The question here is which strain along [100] under uniaxial stress gives Fe2Co3Ni3 (Pmmm) a transverse strain of -0.826 %, to within 0.090 %. Calculations with PBE, run in VASP 6.6.1, are used to answer it. Calculations are available only at the following settings: -2.4, -1.2, +1.2 and +2.4 %.

At -2.4 %, the starting point, the calculation gives 1.022 %.

So far the result is too high. It is known that a crystal that is stretched in one direction usually shrinks across it. The search therefore continues with -1.2 %, and the calculation returns 0.496 %.

The last step went the right way but not far enough, so the next run is at +1.2 %, further on. It gives -0.454 %.

A linear estimate from the last two points puts the target near +2.1 %, so the run is made at +2.4 %, the closest setting available, and gives -0.877 %.

With this the target of -0.826 % is met within the tolerance, and the search is complete.